MACE 0.3.16 calculations with MACE-MPA-0 guide the search. The target is a mean nearest-neighbour distance of 2.1714 Å for Si3Ge2C (P3m1), within 0.0010 Å. We vary the biaxial strain in the (0001) plane. We restrict the search to the settings we can compute, which are 0, +1, +2 and +3 %.

Run one uses 0 % and yields 2.1649 Å. Here stretching a crystal usually moves its atoms apart. Our result is too low, so +2 % is the sensible next step. It yields 2.1787 Å. A straight line through the last two runs reaches the target at about +0.9 %. The nearest available setting is +1 %. It gives 2.1716 Å. This is close enough. We end the search here.